My aim was to find the thickness of a film with (001) faces for which the band gap of YN (rock salt) comes to 1.314 eV with an accuracy of 0.004 eV. I did this with HSE06@PBE in GPAW 26.7.0. All structures were taken from an earlier relaxation with r2SCAN. Only 7.4, 12.3, 17.2 and 22.1 Å could be used as settings in my runs.

The first calculation was at 12.3 Å, and the result was 1.356 eV. With the value too high and only one point so far, I needed a second run to see the trend. At 17.2 Å I got 1.316 eV. That is close enough to the target of 1.314 eV, and the search ended after two runs.